Task: set the biaxial strain in the (100) plane so that the mean nearest-neighbour distance of MgZnHg3Te5 (Imm2) is 2.772 Å, within 0.001 Å. Method: PET-OMAD-S. Program: UPET 0.3.1. Runs are possible only at -1.5, -0.75, 0, +0.75 and +1.5 %.

At 0 %, the first run gives 2.759 Å.
The value is too low. We know that stretching a crystal usually moves its atoms apart. So we move to +1.5 %. The result is 2.772 Å.
The result is close enough to the target. No further run is needed.